Search for the strain along [100] under uniaxial stress that gives In2Cu3Ag3 (Pmm2) a target mean nearest-neighbour distance

The question is at which strain along [100] under uniaxial stress the mean nearest-neighbour distance of In2Cu3Ag3 (Pmm2) reaches 2.6488 Å, within 0.0009 Å. Calculations with PBEsol in VASP 6.6.1 answer it. The set of accessible settings is limited to -2, -1, 0, +1 and +2 %.

A first run at 0 % gives 2.6582 Å. The last result was too high. It follows from physics that stretching a crystal usually moves its atoms apart. The search accordingly proceeds to -2 %. The run gives 2.6472 Å. The target lies between the results at -2 % and 0 %. The next run is at -1 %, between the two. It gives 2.6516 Å. The settings -2 % and -1 % are neighbours in the range. The target of 2.6488 Å lies between their results. Neither result is within the tolerance. The closer one is -2 %, with 2.6472 Å. A straight line between the two results reaches the target at about -1.6 %.

The following table gives every run described so far. The rows follow the order in which the runs were made.

<table>
<tr><th>strain (%)</th><th>mean nearest-neighbour distance (Å)</th></tr>
<tr><td>0</td><td>2.6582</td></tr>
<tr><td>-2</td><td>2.6472</td></tr>
<tr><td>-1</td><td>2.6516</td></tr>
</table>